Calculations with PBEsol in the unnamed code were used to find the pressure at which CoSn (P6/mmm) has a c-axis phonon-limited resistivity at 300 K of 2.6 μΩ cm, within 0.1 μΩ cm. Only the settings 0, 5, 10 and 20 GPa can be computed.

A first calculation at 0 GPa yielded 3.8 μΩ cm. The search began at an extreme setting. That run gave a value above the target. All remaining candidates therefore lie on one side. The next run, at 10 GPa, gives 3.0 μΩ cm. Since the last step moved toward the target without reaching it, we went on to 20 GPa. This gave 2.6 μΩ cm. This lies within the tolerance of the target value. No further runs are needed.